Finding the pressure that gives SiGe (Pmma) a target lattice parameter a

At which pressure does the lattice parameter a of SiGe (Pmma) come to 3.897 Å, within 0.004 Å? Calculations with SevenNet-l3i5 in SevenNet 0.13.0 answer the question. For this question, the data set offers runs at 0, 1.5, 3 and 6 GPa and nowhere else.

A first run at 0 GPa returns 3.974 Å. The value so far is too high. Since pressure usually shortens the lattice parameters, the search moves to 3 GPa, which gives 3.931 Å.

Drawing a straight line through the last two results, we expect the target at about 5.4 GPa. The run at 6 GPa, the nearest option, yields 3.895 Å. The target, 3.897 Å, is reached within the tolerance, and the search stops.